Biaxial strain in the (010) plane as a control on the volume per atom of ZnGeN2 (Pna2_1)

Calculations with SevenNet-0 in SevenNet 0.13.0 are used to determine the biaxial strain in the (010) plane at which ZnGeN2 (Pna2_1) has a volume per atom of 12.098 Å³, to within 0.030 Å³. No settings other than -2.4, -1.2, 0, +1.2 and +2.4 % were considered in the runs.

We begin at 0 %, where the calculation yields 11.741 Å³.

The current value is too low, and the physics offers a clear guide here: stretching a crystal usually gives it more volume. Following this, the search turns to +2.4 %, where the value is 12.093 Å³.

This meets the target of 12.098 Å³ within the tolerance, which concludes the search after two runs.